A target longitudinal speed of sound among crystals that contain cadmium

The candidates are 10 crystals that contain cadmium. The goal is a longitudinal speed of sound of 4.1 km/s, within 0.1 km/s. Each candidate is calculated separately with MACE-MPA-0+D3(BJ) in MACE 0.3.16. For all candidates, the mean atomic mass is known in advance. It is listed in the following table.

```
candidate,structure,mean atomic mass (u)
In2CdSe3S,P1,87.29
ZnCd4TeSe4,R3m,95.85
CdSnO3,C2/m,55.82
ZnCd4HgS6,Pm,75.66
Cd4TeSe2S,Cm,95.91
MgZn3CdSe5,R3m,72.77
Mg3Zn2CdO6,Cm,34.34
MgZnCdS3,P3m1,49.71
CdHg4Te5,Imm2,155.28
CdTe,zinc blende,120.00
```

In earlier results for crystals that contain cadmium, the mean atomic mass and the longitudinal speed of sound mostly move in opposite directions. Candidates with a higher mean atomic mass are therefore expected to have a lower longitudinal speed of sound. This guides the choice.

The first candidate is MgZnCdS3. Its longitudinal speed of sound comes out as 4.9 km/s.

The value exceeds the target. A crystal with a higher mean atomic mass is chosen next: MgZn3CdSe5, at 72.77 u. It gives 4.1 km/s.

Its result matches the target of 4.1 km/s within the tolerance. This crystal is the one sought.